We seek the pressure at which CdSe (zinc blende) attains a change in volume per atom of −4.795 % to within 0.200 %, determining it through LDA calculations in CP2K. It should be kept in mind that the available settings are limited to 1, 2, 3 and 4 GPa.

At 1 GPa, the initial calculation yields −1.691 %. A value that is too high at the very end of the range leaves only the settings on one side to be tried, and the search accordingly moved to 2 GPa, where the result was −3.239 %. Linear estimation from the two most recent results places the target near 3.0 GPa. The closest setting on offer is 3 GPa, where the result is −4.661 %. This value is within the tolerance of the target, so no further runs were needed, and the search was complete after three runs.